Which of 12 crystals that contain gallium has a band gap of 3.354 eV, within 0.080 eV? To find out, the band gap is calculated with r2SCAN in VASP for one candidate at a time.

The following table gives the mean atomic mass, known already, for all candidates.

```
candidate    structure  mean atomic mass (u)
AlGaBiN           Pmm2                  79.9
Al3GaIn2Sb6         Cm                  92.6
Sc2GaInN4         Pmmm                  41.3
Al2Ga4As5P          P1                  61.5
GaW3             Pm-3n                 155.3
Ti3Al2Ga          C2/m                  44.5
AlGaIn2Sb4        Pmm2                 101.7
MgGa2SiN4        I-42m                  31.0
Ta3Nb3GaPt          R3                 135.8
Ga2AgAsSe2       I-4m2                  80.0
AlGa2As3          P3m1                  65.2
Sc3Al2GaN6        Amm2                  28.5
```

In the search that follows, one guide is the trend seen earlier for crystals that contain gallium: where the mean atomic mass is higher, the band gap is mostly smaller.

For Ti3Al2Ga, the first candidate, the calculation gives 0.000 eV.

Being too low, the value points to a lower mean atomic mass. Accordingly, MgGa2SiN4 (31.0 u) is calculated next, giving 3.329 eV.

This crystal is the one sought, and the search ends after two runs.